Among 9 crystals that contain indium, the one with a maximum zone-centre phonon frequency without LO shift of 560.3 cm⁻¹ is to be found, to within 20.0 cm⁻¹. The candidates are calculated one at a time in the unnamed plane-wave code with PBEsol.

The mean nearest-neighbour distance of each candidate is known from earlier calculations and is listed in the following table.

| candidate | mean nearest-neighbour distance (Å) |
|---|---|
| In2Cu2Au (P3m1) | 2.59 |
| YAl2InN4 (I-4m2) | 2.03 |
| InCuAg (half-Heusler) | 2.63 |
| Al2GaIn2N5 (R3m) | 1.95 |
| Al2GaIn2P5 (R3m) | 2.39 |
| AlIn5Sb6 (P3m1) | 2.78 |
| Be2InCuS4 (I-42m) | 2.19 |
| AlInCu2SeS3 (P1) | 2.31 |
| InCuPd2 (P3m1) | 2.66 |

In earlier results for crystals that contain indium, crystals with a larger mean nearest-neighbour distance mostly showed a lower maximum zone-centre phonon frequency without LO shift. Candidates are therefore picked with this trend in mind.

A value of 234.5 cm⁻¹ is obtained for InCuPd2, the first candidate. The value is too low. The next candidate is therefore AlInCu2SeS3, whose mean nearest-neighbour distance of 2.31 Å is smaller, and 415.8 cm⁻¹ is found for it. A straight line through the last two results puts the target at a mean nearest-neighbour distance of about 2.03 Å. Of the remaining candidates, YAl2InN4 comes nearest, with 2.03 Å, and gives 666.6 cm⁻¹. The next candidate is chosen with a straight line through the last two results, which meets the target at a mean nearest-neighbour distance of about 2.15 Å. This is closest to Be2InCuS4 (2.19 Å), which gives 549.5 cm⁻¹. The crystal that was sought has thus been found.